### Reaching a set change in volume per atom in In4SbAsP2 (P-4m2) by adjusting the pressure

This section searches for the pressure at which In4SbAsP2 (P-4m2) has a change in volume per atom of −8.13 %, within 0.40 %. The runs use PBEsol in GPAW. Results are available for 2, 4, 6 and 8 GPa, and nowhere in between.

A first calculation at 4 GPa yields −5.95 %. This is too high, and one run does not show which way to go, so a second run follows at 2 GPa. It gives −3.17 %. The last two runs, joined by a straight line, point to about 5.6 GPa. The nearest setting available is 6 GPa, and it gives −8.26 %. This is within the tolerance, so the search ends here.

In the order in which they were made, the runs described above are as follows.

<table>
<tr><th>pressure (GPa)</th><th>change in volume (%)</th></tr>
<tr><td>4</td><td>−5.95</td></tr>
<tr><td>2</td><td>−3.17</td></tr>
<tr><td>6</td><td>−8.26</td></tr>
</table>